We look for the biaxial strain in the (010) plane that brings the volume per atom of WMoTe3S (Imm2) to 23.5 Å³, within 0.1 Å³, calculating each setting with rev-vdW-DF2 in Quantum ESPRESSO. We can only run the calculations at -3, -2, -1 and 0 %.

First setting: 0 %. Result: 23.8 Å³.

Our value is too high, and stretching a crystal usually gives it more volume. The search therefore moves to -1 %, where we get 23.5 Å³.

That is within the tolerance, and the search ends after two runs.